Target for this search: a maximum lasting d-shell moment of 0.16 μB, within 0.04 μB, among 12 crystals that contain nickel. The candidates are calculated one by one with PBEsol+DMFT in w2dynamics 1.1.5 on the bands of Quantum ESPRESSO 7.5. Structural relaxation was carried out separately, with r2SCAN, before the present calculations. The calculations assume a paramagnet at 600 K. For each candidate, the maximum instantaneous d-shell moment is available from earlier work and is summarised here.

| candidate | max. instantaneous moment of a d shell (μB) |
|---|---|
| Ta2Ni (I4/mcm) | 1.1 |
| Ni3PtSi8 (Pm-3m) | 1.0 |
| Ti2FeNiO6 (R3) | 3.8 |
| NiGe (CsCl type) | 1.0 |
| HfNiGe (P6_3mc) | 1.0 |
| Al4CoNi (P4/mmm) | 1.3 |
| ZnNiSb (half-Heusler) | 0.9 |
| Ni4Sn2BiSb (I4/mmm) | 1.0 |
| GaNi9Ge2 (P-3m1) | 1.0 |
| Ni2BC (P2_1/m) | 1.0 |
| Al7Ni5Pt2 (P2/m) | 0.9 |
| Co7Ni2 (P-31m) | 1.7 |

Among crystals that contain nickel, a larger maximum instantaneous d-shell moment has in earlier results mostly gone with a larger maximum lasting d-shell moment, and the selection is made accordingly.

Starting with Ta2Ni, the result was 0.05 μB. The value lies below the target. The next calculation was for Al4CoNi, which has a larger maximum instantaneous d-shell moment (1.3 μB), and the result was 0.16 μB. The result matches the target of 0.16 μB, so this is the crystal that was looked for. The search took two runs.